# A search among crystals of space group P-43m that contain tellurium for a chosen effective electron mass

My question here is which of 8 crystals of space group P-43m that contain tellurium reaches an effective electron mass of 0.399 mₑ, with a tolerance of 0.010 mₑ. I answered it by calculating candidates one after another with PBEsol in Quantum ESPRESSO 7.5. Earlier calculations provide the minimum direct gap of every candidate, and I collect them here.

```
candidate	minimum direct gap (eV)
Cd4TeSe3	0.384
Na2Cd3Te4	0.890
Na3CaYTe4	2.416
Zn3CdTe4	1.013
MgZn3Te4	1.337
MgBe3Te4	1.936
MgCd3Te4	1.040
ZnCd3Te4	0.741
```

Earlier results for crystals of space group P-43m that contain tellurium show that those with a larger minimum direct gap mostly have a larger effective electron mass. I use this to guide the choice of the next candidate. A first calculation, for MgZn3Te4, gives 0.104 mₑ. Since the value falls short of the target, the next candidate should have a larger minimum direct gap. I chose MgBe3Te4 (1.936 eV) and obtained 0.402 mₑ. This crystal is the one sought, and two runs were enough to find it.